This search covers 8 elemental crystals. The goal is an electron mean free path at 300 K of 9 nm, within 1 nm. Each candidate is calculated in turn with PBEsol in the unnamed code.

Each candidate has a known Fermi velocity from previous calculations. The table shows these values.

| candidate | mean Fermi velocity (×10⁵ m/s) |
|---|---|
| Zr (fcc) | 5.1 |
| Li (bcc) | 8.4 |
| Pd (R-3m) | 2.4 |
| Au (R-3m) | 12.7 |
| Cu (fcc) | 10.9 |
| Cu (R-3m) | 10.1 |
| Cu (P6_3/mmc) | 10.2 |
| Au (hcp) | 12.9 |

The choice of candidate relies on earlier results for elemental crystals. In those results, the electron mean free path at 300 K is mostly longer where the Fermi velocity is higher.

The first crystal tried is Au (R-3m), with an electron mean free path at 300 K of 31 nm. The result is above the target. The next candidate should have a lower Fermi velocity. That is Li, at 8.4 ×10⁵ m/s, which gives 11 nm. The value exceeds the target. The search moves to a lower Fermi velocity. Zr has 5.1 ×10⁵ m/s and gives 2 nm. Result: none found. The Fermi velocity sought lies between 5.1 ×10⁵ m/s and 8.4 ×10⁵ m/s, judging by the search rule and the data gathered. Every candidate inside that window has already been tried. The best result belongs to Li, at 11 nm.